At which pressure does the mean nearest-neighbour distance of GaInAs2 (P-4m2) come to 2.464 Å, within 0.004 Å? Calculations with PET-MAD-S 1.6 in UPET answer this. Runs are available only at the following settings: 0, 1.5, 3, 4.5 and 6 GPa.

The first run, at 0 GPa, gives 2.520 Å. So far the result is too high. It is known that pressure usually brings the atoms closer together, which points the search toward 3 GPa. That run gives 2.480 Å. The last two runs, joined by a straight line, give an estimate of about 4.2 GPa. The next run therefore goes to 4.5 GPa, the nearest available setting, giving 2.463 Å. This result is close enough to the target of 2.464 Å, and the search stops after three runs.